## Setting the strain along [001] under uniaxial stress to hit a target volume per atom for SiGeSn (Pmm2)

I looked for the strain along [001] under uniaxial stress at which SiGeSn (Pmm2) has a volume per atom of 25.620 Å³, within 0.020 Å³. The runs used r2SCAN in VASP 6.6.1. Keep in mind that the settings are limited to -1.5, -0.75, 0, +0.75 and +1.5 %.

The starting point was −0.75 %, which gave 25.454 Å³. The value so far is too low. We know that stretching a crystal usually gives it more volume. So I tried +0.75 % next. It gives 25.620 Å³. This lies within the tolerance of the target. The search took two runs.